At which strain along [110] under uniaxial stress does the volume per atom of KNbO3 (P4mm) reach 12.744 Å³, within 0.005 Å³? WC calculations in SIESTA answer this. Calculations are limited to the settings -2.25, -1.5, -0.75 and 0 %.

The run at 0 % comes first and returns 12.848 Å³. The current result is too high. Because stretching a crystal usually gives it more volume, the step goes to -1.5 %. It gives 12.774 Å³.

A linear estimate based on the last two runs gives about -2.11 %. The closest setting available is -2.25 %, with 12.742 Å³. That meets the target 12.744 Å³ within the tolerance. Search complete after three runs.